# Search over biaxial strain in the (001) plane for a target volume per atom of Zn3CdSeS3 (Pm)

Target: volume per atom of Zn3CdSeS3 (Pm) equal to 21.979 Å³ (tolerance 0.020 Å³). Varied: biaxial strain in the (001) plane. Method: Stillinger-Weber, LAMMPS 22 Jul 2025. No runs are provided outside the set 0, +0.5, +1 and +1.5 %.

A first calculation at 0 % gives 21.854 Å³. The current value is too low. Since stretching a crystal usually gives it more volume, the next setting is +1 %, which gives 22.107 Å³.

Fitting a straight line to the last two results puts the target near +0.49 %. The run at +0.5 %, the closest available setting, gives 21.980 Å³. That lies within the tolerance, so no further runs are made.